Among 12 crystals that contain gallium, we seek one with a band gap of 4.79 eV within 0.10 eV. The calculations use HSE06 as implemented in VASP 6.6.1, one candidate at a time. Before computing these properties, we relaxed each structure with LDA.

For guidance, the known mean atomic mass of each candidate appears below.

| candidate | mean atomic mass (u) |
|---|---|
| AlGa2InAs4 (Cm) | 72.62 |
| Ga2In4As3P3 (Cm) | 76.37 |
| GaBi (zinc blende) | 139.35 |
| AlGaSbAs (R3m) | 73.35 |
| Al2GaN3 (P6_3mc) | 27.62 |
| GaInSbAs (P3m1) | 95.31 |
| AlGaPN (P3m1) | 35.42 |
| GaN (zinc blende) | 41.87 |
| GaInN2 (P-4m2) | 53.14 |
| GaSb7As8 (Pm) | 95.09 |
| ScAlGa2Se6 (R3) | 68.52 |
| Al3Ga5As5N3 (P3m1) | 52.89 |

Previous results on crystals that contain gallium indicate that the band gap is mostly smaller where the mean atomic mass is higher. The search relies on this trend. GaInSbAs is calculated first. The result is 0.63 eV. Since the value is below the target, we try Al2GaN3, with a lower mean atomic mass of 27.62 u. This gives 4.74 eV. This crystal is therefore the one sought, and the search ends.